Which crystal has a volume per atom of 14.10 Å³, within 0.40 Å³? There are 11 crystals of space group Pmn2_1 to choose from. We calculate the volume per atom for one at a time, with PBEsol in GPAW.

The mean atomic mass is known in advance for each crystal. Here are the values.

\begin{tabular}{lr}
\hline
candidate & mean atomic mass (u) \\
\hline
Hf2GaSi & 114 \\
MnCoB2 & 34 \\
Ga2TeS & 75 \\
HgGeB2C & 61 \\
FeCuSi2 & 44 \\
HgSO4 & 49 \\
LiGaSeS & 47 \\
Ru2AsP & 77 \\
AlAuSeS & 84 \\
ZrPtSi2 & 86 \\
TaSO & 76 \\
\hline
\end{tabular}

Among crystals of space group Pmn2_1, a higher mean atomic mass mostly goes with a larger volume per atom. This is known from earlier results, and it guides our choice.

For HgSO4, the first candidate, we get 12.85 Å³. Too low. We move to a higher mean atomic mass and choose HgGeB2C (61 u). This gives 14.48 Å³. This matches the target of 14.10 Å³, so this crystal is the answer.